**Finding the biaxial strain in the (100) plane that gives MgZnO2 (Pmma) a chosen mean nearest-neighbour distance**

We look for the biaxial strain in the (100) plane that brings the mean nearest-neighbour distance of MgZnO2 (Pmma) to 1.96 Å, allowing a tolerance of 0.01 Å. The calculations use PBE+D3(BJ) in GPAW 26.7.0. Since calculations could be done at -2, -1, 0, +1 and +2 % only, the question must be answered among these values.

Starting at 0 %, we find 2.00 Å.
Because stretching a crystal usually moves its atoms apart and the current value is too high, the search moves to -2 %. The result there is 1.96 Å.
We have thus reached 1.96 Å within the tolerance, and the search finishes here.